Question: which of 11 crystals that contain selenium has a minimum direct gap of 2.05 eV, within 0.07 eV? We calculate the minimum direct gap with LDA in Quantum ESPRESSO 7.5, one candidate at a time. Before these calculations, the structures had been relaxed with r2SCAN. For each candidate we already have the mean atomic mass:

```
candidate   structure  mean atomic mass (u)
Pb5Se3S2         C2/m                   134
GaSe             Pnnm                    74
Cd4Te3Se        I-42m                   114
Pb3Se2S         P-3m1                   135
La2BeSb2Se      P-6m2                   102
CaMg3Se4           Cm                    54
YTlSe2         I4/mcm                   113
CdPbSeS          P3m1                   108
MgPb2SeS2      I4/mmm                    97
HfSe2          Pca2_1                   112
Au3AsSe3          R3c                   129
```

In earlier results for crystals that contain selenium, mean atomic mass and minimum direct gap mostly move in opposite directions: a higher mean atomic mass, a smaller minimum direct gap. That tells us where to look. We start with Pb3Se2S, which gives 0.28 eV. The value falls short. A lower mean atomic mass should help, so GaSe, at 74 u. It gives 1.41 eV. Too low, so we go to a lower mean atomic mass: CaMg3Se4 (54 u), which gives 2.31 eV. So this is where the search stops. Going by the results so far and the rule we used to pick candidates, the crystal we want should have a mean atomic mass between 54 u and 74 u. None of the untried candidates falls in that range. The closest we got was CaMg3Se4's, at 2.31 eV.